### Screening crystals that contain caesium for a target band gap

The aim is to find, among 11 crystals that contain caesium, one with a band gap of 3.5 eV within 0.2 eV. Candidates are calculated one by one using PBE in GPAW.

The formation energy of each candidate is known from earlier calculations and is listed below.

| candidate | formation energy (eV/atom) |
|---|---|
| Cs4HBr2F (Cmmm) | -1.5754 |
| CsNaF2 (R-3m) | -2.5515 |
| Cs2Ni3Se4 (Fmmm) | -0.6615 |
| CsNaCd8Sb6 (Pmmm) | -0.1409 |
| CsSnPbCl5 (Fmmm) | -1.3870 |
| CsNaAu2 (P4/mmm) | -0.2586 |
| CsW2Se6 (Fd-3m) | -0.2417 |
| Cs4Te5Se (Cm) | -0.7556 |
| CsYCdSe3 (Cmcm) | -1.3885 |
| CsLiCl2 (P4/nmm) | -1.9422 |
| Cs3Tl2Cl5 (P4/mmm) | -1.5655 |

The choice of candidate is guided by earlier results for crystals that contain caesium: in these, the formation energy and band gap mostly move in opposite directions, so a higher formation energy points to a smaller band gap.

The search starts with CsSnPbCl5. Its band gap comes out at 3.1 eV.

Too low. The next choice is Cs3Tl2Cl5, whose formation energy of -1.5655 eV/atom is lower, and it yields 3.5 eV.

This is the crystal the search was looking for, so it ends here.